Among crystals of two elements, a crystal with the wanted effective electron mass

The task is to find, among 10 crystals of two elements, a crystal with an effective electron mass of 0.309 mₑ within 0.010 mₑ. We calculate one candidate after another with PBE, using GPAW 26.7.0. For the geometry, we rely on a prior relaxation with r2SCAN.

The following table shows the minimum direct gap of the candidates, which earlier calculations provide.

```json
[
  {"candidate": "BeO (P4_2/mnm)", "minimum direct gap (eV)": 7.292},
  {"candidate": "Si3Ge (P3m1)", "minimum direct gap (eV)": 0.766},
  {"candidate": "InBr (Cmcm)", "minimum direct gap (eV)": 1.344},
  {"candidate": "InCl (rock salt)", "minimum direct gap (eV)": 1.482},
  {"candidate": "LiCl (rock salt)", "minimum direct gap (eV)": 6.396},
  {"candidate": "TlCl (rock salt)", "minimum direct gap (eV)": 2.438},
  {"candidate": "P2Se5 (Fdd2)", "minimum direct gap (eV)": 0.672},
  {"candidate": "BeS (P4_2/mnm)", "minimum direct gap (eV)": 4.897},
  {"candidate": "P2O5 (Fdd2)", "minimum direct gap (eV)": 5.651},
  {"candidate": "Bi2Se3 (Pnma)", "minimum direct gap (eV)": 0.988}
]
```

Earlier results for crystals of two elements show that those with a larger minimum direct gap mostly have a larger effective electron mass. I use this to guide the choice.

We begin the search with InBr. Its effective electron mass comes out as 0.226 mₑ. Because the result is too low, we move to a larger minimum direct gap and choose TlCl (2.438 eV). Its result is 0.354 mₑ. The last two results suggest, by a straight line, a minimum direct gap of about 2.053 eV for the target. Among the candidates left, InCl (1.482 eV) is nearest, and its result is 0.303 mₑ. This matches 0.309 mₑ within the tolerance, so the search ends here after three runs.